Target: a volume per atom of 12.425 Å³ for BaSrTi2O6 (Pm), within 0.020 Å³. The biaxial strain in the (001) plane is varied. Runs use PBEsol in VASP 6.6.1. Runs are available only at -1, 0, +1 and +2 %.

At 0 %, the first run gives 12.319 Å³.

Current value: too low. It is known that stretching a crystal usually gives it more volume. That points to +1 %, which gives 12.429 Å³.

12.429 Å³ at +1 % is close enough to 12.425 Å³. The search ends after two runs.

Interpolating between the runs gives about +0.96 % for exactly 12.425 Å³.